# Selecting from crystals that contain ruthenium by density

We have 10 crystals that contain ruthenium and want one with a density of 5.7 g/cm³, allowing 0.2 g/cm³. Calculations with PBE in Quantum ESPRESSO are made for one candidate at a time. The following table gives the mean atomic mass of all candidates, known before the search begins.

```
candidate,structure,mean atomic mass (u)
Ca2TiRuO6,P4/mmm,32.5
SrRu2PbO6,Fm-3m,59.3
CoRu2Mo,P-6m2,89.3
RuMo,P3m1,98.5
Ba2RuO4,I4/mmm,62.8
TiAlNiRu,P4mm,58.7
AlRu2BiO6,R3,53.4
RuWO5,Amm2,52.1
Al3Cu3Ru2,P-6m2,59.2
Al2Ni2PtRu,P4mm,77.9
```

To choose the next candidate, we use a trend seen in earlier results for crystals that contain ruthenium: where the mean atomic mass is higher, the density is mostly higher as well.

Starting with RuMo, we obtain 11.0 g/cm³. The value lies above the target. Moving to a lower mean atomic mass, we calculate RuWO5, whose mean atomic mass is 52.1 u, and get 6.6 g/cm³. The result is above the target. We therefore try Ca2TiRuO6, with a lower mean atomic mass of 32.5 u, and obtain 4.6 g/cm³. With three runs completed, the search has found nothing, and it is worth seeing why it stops. The rule guiding the search, applied to the results so far, calls for a mean atomic mass between 32.5 u and 52.1 u when aiming at 5.7 g/cm³. No untried candidate falls between those values. The closest we came was 6.6 g/cm³, for RuWO5.